**Adjustment of biaxial strain in the (110) plane to reach the required band gap of TiO2 (rutile)**

Objective: find the biaxial strain in the (110) plane at which the band gap of TiO2 (rutile) reaches 1.75 eV, within 0.01 eV. Method: PBEsol calculations in GPAW 26.7.0. Structures: relaxed in advance with PBE, not with the method used for these values. Only the settings -1.2, 0, +1.2 and +2.4 % can be run.

A first calculation at 0 % returns 1.83 eV. The value is too high, and the direction of change is not yet known. A second run at +2.4 % gives 1.75 eV. The result meets the target of 1.75 eV within tolerance. The search ends after two runs.